**Search among crystals of space group Pm for a target density**

I looked among 13 crystals of space group Pm for a density of 6.845 g/cm³, within 0.200 g/cm³. The density was calculated for one candidate after another, with rev-vdW-DF2 in VASP. The table below gives the known mean atomic mass of every candidate.

| candidate | mean atomic mass (u) |
|---|---|
| BaPb3O4 | 102.9 |
| WSiBi2O8 | 63.2 |
| HfPtSe3S | 107.1 |
| In2Bi2Te3S3 | 112.7 |
| Sb5As3Se12 | 89.1 |
| W4Te3Se4S | 122.2 |
| WSn3Te7S | 122.1 |
| Ti2W2Te6SeS | 111.7 |
| Ta3WTe7S | 137.7 |
| ZrHfSn2S8 | 63.6 |
| Al3B5As8 | 45.9 |
| ZrTeS2 | 70.7 |
| Cr2ReMoO12 | 36.1 |

I relied on a trend seen in earlier results for crystals of space group Pm: where the mean atomic mass is higher, the density is mostly higher as well.

My first calculation was for Sb5As3Se12. The result is 5.605 g/cm³.

Too low, so I looked for a higher mean atomic mass and took In2Bi2Te3S3 (112.7 u). The result is 6.478 g/cm³.

The linear estimate from the last two results is a mean atomic mass of about 122.6 u. Among the remaining crystals, W4Te3Se4S with 122.2 u is nearest, and its result is 9.141 g/cm³.

The result lies above the target, so the next candidate was WSn3Te7S, with a lower mean atomic mass of 122.1 u. Its result is 6.851 g/cm³.

So this is the crystal that the search was meant to find, reached after four runs.